# Picking from crystals that contain titanium the crystal closest to a target formation energy

Which of these 12 crystals that contain titanium has a formation energy of -3.3501 eV/atom, within 0.1000 eV/atom? We find out by calculating one candidate after another with SevenNet-l3i5 in SevenNet. Here is the mean nearest-neighbour distance of each candidate, known from earlier calculations:

| candidate | mean nearest-neighbour distance (Å) |
|---|---|
| Hf3TiO8 (P-43m) | 1.9987 |
| Ba3TiNb2O9 (P-3m1) | 2.2241 |
| Ti2TaMoSi4 (Pmm2) | 2.5988 |
| Ba3HfTi2O9 (P4/mmm) | 2.1888 |
| TiAlPtRu (P4mm) | 2.6226 |
| Ti3Ag (Cu3Au type) | 2.8982 |
| TiPbSO2 (Amm2) | 2.1195 |
| Sr2TiO4 (I4/mmm) | 2.1261 |
| TiAlNiRu (P4mm) | 2.5893 |
| TiAlWMo (F-43m) | 2.7313 |
| CaTiO3 (Imma) | 2.0445 |
| Zr2TiSiO8 (Cmmm) | 1.9049 |

In earlier results for crystals that contain titanium, mean nearest-neighbour distance and formation energy mostly rise together: a larger mean nearest-neighbour distance, a higher formation energy. That tells us where to look.

1. Starting with Ba3HfTi2O9, we get a formation energy of -3.1723 eV/atom.
2. Above target. Next is TiPbSO2, with a smaller mean nearest-neighbour distance of 2.1195 Å. Result: -1.7631 eV/atom.
3. TiPbSO2 moves us away from the target instead of toward it. The mean nearest-neighbour distance alone does not settle it. We go on searching. Since that is too high, we pick a crystal with a smaller mean nearest-neighbour distance, namely Hf3TiO8 at 1.9987 Å. It gives -3.3824 eV/atom.

So this is the crystal we were looking for.